We want the pressure at which GeSnN2 (R-3m) has a density of 7.08 g/cm³, to within 0.02 g/cm³. The runs use PBE in CP2K. The available settings are 0, 2.5, 5 and 7.5 GPa. There are no runs at any other setting.

Starting point: 0 GPa, which gives 6.73 g/cm³. The value so far is too low. Since pressure raises the density, the next setting to try is 2.5 GPa, on the side that this points to. It gives 6.86 g/cm³. A straight line through the last two runs reaches the target at about 6.7 GPa. The nearest available setting is 7.5 GPa, which gives 7.08 g/cm³. That is close enough to 7.08 g/cm³, within the tolerance, so the search ends after three runs.